The task here is to find the pressure at which HfWO5 (I4mm) has a band gap of 2.12 eV, allowing 0.02 eV either way. The calculations use r2SCAN in VASP. I can only run the calculation at the following settings: 0, 4, 8 and 12 GPa.

My first run is at 0 GPa. The result is 1.95 eV. The first run sat at one end of the available settings and fell short. That leaves me settings on one side only. The next is 8 GPa, and it gives 2.12 eV. The result is close enough to the target, so I end the search after two runs.